To find the strain along [001] under uniaxial stress at which Sn (I4_1/amd) attains a mean nearest-neighbour distance of 3.0463 Å, within 0.0005 Å, we performed a series of HSE06 calculations with the unnamed plane-wave code. Since runs are possible only at -1, -0.5, 0, +0.5 and +1 %, the answer is restricted to these values.

We began at 0 %, where the calculation yields 3.0413 Å. The result lies below the target. Because one run alone does not indicate the direction of change, we carried out a second calculation at −1 %, which yields 3.0461 Å. The result is thus within the tolerance, and the search concluded after two runs in total.